Here the search runs over 13 crystals with the rock-salt structure. The aim is a longitudinal speed of sound of 5.22 km/s, within 0.30 km/s, and each candidate is calculated separately with AM05 in SIESTA 5.4.2. Earlier calculations give the volume per atom of every candidate. These values are collected in the following table.

```
candidate  volume per atom (Å³)
CaO                      13.745
NaH                      14.218
TiN                       9.352
PbO                      17.808
YBi                      30.479
YAs                      23.897
YSb                      28.711
YS                       20.403
NbN                      10.540
HfN                      11.411
PbS                      26.401
TiC                       9.902
MoC                      10.166
```

The choice is guided by what earlier results show for crystals with the rock-salt structure: a larger volume per atom usually comes with a lower longitudinal speed of sound.

The first candidate is YSb, whose longitudinal speed of sound comes out as 4.42 km/s. Since the value is too low, the next candidate is PbS, with a smaller volume per atom of 26.401 Å³. Its result is 3.61 km/s. Contrary to the rule of thumb, PbS lies further from the target. Evidently the volume per atom is not the whole story, and we continue. Since the value is too low, the next candidate is YS, with a smaller volume per atom of 20.403 Å³. Its result is 5.79 km/s. A straight line through the last two results puts the target at a volume per atom of about 21.971 Å³. Of the remaining candidates, YAs comes nearest, at 23.897 Å³, and it gives 5.27 km/s. Its result lies within the tolerance of the target, so this is the crystal sought, found after four runs.